Finding the biaxial strain in the (001) plane at which ZrO2 (P2_1/c) reaches a target minimum direct gap

Using vdW-DF-cx in SIESTA 5.4.2, I look for the biaxial strain in the (001) plane at which ZrO2 (P2_1/c) reaches a minimum direct gap of 3.589 eV, within 0.020 eV. All calculations start from structures relaxed with PBEsol. I can run calculations only at the following settings: -4.5, -3, -1.5 and 0 %.

The first run, at -3 %, gives 3.895 eV.

That is too high, and one run does not show which way to go, so I try -1.5 %. It gives 3.642 eV.

Right direction, but too short a step. I continue to 0 % and get 3.584 eV.

The value is close enough to 3.589 eV, so I end the search after three runs.

An interpolation between the runs places exactly 3.589 eV near -0.13 %.